Target: a minimum optical phonon frequency of 108.17 cm⁻¹, within 3.00 cm⁻¹, among 11 crystals of space group R3m. Candidates were calculated one by one with PBE in ABINIT.

The table gives the volume per atom of each candidate, taken from earlier calculations.

| candidate | volume per atom (Å³) |
|---|---|
| KNO3 | 16.7 |
| GaAlAs2 | 23.6 |
| AlGaPN | 16.0 |
| GaAlP2 | 20.9 |
| GaBP2 | 16.1 |
| NaLiBrCl | 22.1 |
| AlBN2 | 8.4 |
| CsKICl | 45.1 |
| MgHgTeSe | 32.0 |
| ScInN2 | 15.3 |
| GaAlSb2 | 30.1 |

Earlier results for crystals of space group R3m suggest that the minimum optical phonon frequency is mostly lower where the volume per atom is larger, and the search uses this as a guide.

For MgHgTeSe, the first candidate, the minimum optical phonon frequency is 35.45 cm⁻¹. That is too low, so next is a crystal with a smaller volume per atom: NaLiBrCl, at 22.1 Å³. It gives 78.07 cm⁻¹. A straight line through the last two results puts the target at a volume per atom of about 15.1 Å³. Of those left, ScInN2 comes nearest (15.3 Å³), and it gives 107.90 cm⁻¹. So this is the one, and the search is complete after three runs.